The question is at which thickness of a hydrogen-capped film with (110) faces the band gap of Si (diamond) reaches 0.892 eV, within 0.060 eV. Calculations with LDA in GPAW answer it. Only the settings 3.8, 5.8, 7.7 and 9.6 Å are available for runs.

A first run at 5.8 Å gives 1.372 eV. The result lies above the target. The direction of change is not yet known. A second run follows at 7.7 Å. It gives 1.083 eV.

The result moved toward the target but did not reach it. So the search continues to 9.6 Å. It gives 0.923 eV. This value is within the tolerance around the target of 0.892 eV. The search is complete after three runs.

All runs from this protocol are collected in the following table. They appear in the order of execution.

| thickness (Å) | band gap (eV) |
|---|---|
| 5.8 | 1.372 |
| 7.7 | 1.083 |
| 9.6 | 0.923 |